## Candidates among crystals that contain scandium for a wanted effective hole mass

Here is how I searched 12 crystals that contain scandium for an effective hole mass of 0.33 mₑ, within 0.03 mₑ. The runs used LDA (VWN) in FLEUR, one candidate at a time. Before these runs, the structures were relaxed with a different method, PBEsol. These are the band gaps from earlier calculations, one per candidate.

```
candidate          band gap (eV)
Sc3InN4 (R-3m)             0.557
ScAl2InN4 (R3m)            1.470
LuScInN3 (I4mm)            0.329
ScInN2 (R3m)               1.295
YScN2 (P3m1)               1.165
Sc2BiIO4 (P4/mmm)          1.972
ScAlO3 (P6_3/mmc)          2.716
LaScO3 (P3m1)              3.472
ScTaO4 (P-4m2)             2.506
Sc2AlInN4 (R-3m)           1.277
ScInN2 (I4_1/amd)          1.526
YScGaN3 (Imm2)             0.847
```

The choice follows a trend seen for crystals that contain scandium: where the band gap is larger, the effective hole mass is mostly larger too.

First up was ScAlO3. The result was 0.83 mₑ.

Too high. Next was ScInN2 (I4_1/amd), with a smaller band gap of 1.526 eV. The result was 0.55 mₑ.

A straight line through the two latest results hits the target at a band gap of about 0.591 eV. The best match left is Sc3InN4, at 0.557 eV, and it gave 0.38 mₑ.

That is too high, so I picked a crystal with a smaller band gap: LuScInN3, at 0.329 eV. It gave 0.32 mₑ.

That matches 0.33 mₑ within the tolerance. This is the one. It took four runs.